Which biaxial strain in the (110) plane gives SiGeO4 (I-4) an in-plane stress of −1.7 GPa? A deviation of up to 0.2 GPa is accepted. The in-plane stress is calculated with PBEsol in VASP 6.6.1. Runs are possible only at -2.4, -1.2, +1.2 and +2.4 %.

We start at +2.4 % and get 1.6 GPa. Current value: too high. Because more stretching needs more tensile stress, we move to +1.2 %. Result: 0.8 GPa. A straight line through the last two runs reaches the target near −2.5 %. The nearest available setting is −2.4 %, which gives −1.7 GPa. Close enough to the target of −1.7 GPa. The search ends after three runs.